The runs below seek the share of Zn replaced by Ag at which LiZn3 (P6_3/mmc) has a lattice parameter c of 4.311 Å, within 0.003 Å. All of them were carried out with r2SCAN in VASP. Calculations in this data set can be run only at 0, 5.56, 8.33 and 16.67 %, and no intermediate settings are available.

The initial run is made at 16.67 % and gives 4.382 Å. The search began at one end of the settings, where the result turned out too high. Only one direction was left open after that, and the following run, at 5.56 %, gave 4.336 Å. The last step went in the right direction but not far enough, so the next run is made further on, at 0 %, and gives 4.312 Å. That result lies close enough to the target of 4.311 Å, and no further runs were needed.